**A screen of crystals that contain aluminium by band gap**

The target is a band gap of 1.56 eV, within 0.09 eV. There are 12 crystals that contain aluminium to choose from. Candidates are calculated one by one, using LDA in CP2K 2026.2. These calculations used fixed structures. They had been relaxed earlier with PBE. No calculation is needed for the mean atomic mass. It is known for every candidate, as listed.

| candidate | structure | mean atomic mass (u) |
|---|---|---|
| Mn2Al4GaNi | Pmmm | 43.3 |
| YScAlN3 | Imm2 | 33.8 |
| ScAlGa4N6 | P3m1 | 36.2 |
| AlCu | C2/m | 45.3 |
| Al2CS | R3m | 24.5 |
| Sc2AlIn2BN6 | Cm | 36.8 |
| ScAl3N4 | Cm | 22.7 |
| Al2Ni3Cu3 | R-3m | 52.6 |
| LaAl2 | I4_1/amd | 64.3 |
| Sc4AlGaN6 | C2 | 30.0 |
| Al2In3Sb3As2 | R3m | 91.4 |
| Mn2Al4NiHg | Pmmm | 59.6 |

For crystals that contain aluminium, earlier results link two properties. When the mean atomic mass is higher, the band gap is mostly smaller. The search follows this trend.

First comes ScAlGa4N6. Its result is 2.15 eV.

Too high. The next candidate needs a higher mean atomic mass. That is AlCu, at 45.3 u. Its result is 0.00 eV.

Use a straight line through the two latest results. It suggests a mean atomic mass of about 38.7 u. The nearest candidate left is Sc2AlIn2BN6, at 36.8 u. It gives 1.30 eV.

In all, three runs were made. None of them gave the wanted crystal. By the rule that guided the search, its mean atomic mass should be between 36.2 u and 36.8 u. No untried candidate has a mean atomic mass in that range. The closest value, 1.30 eV, was found for Sc2AlIn2BN6.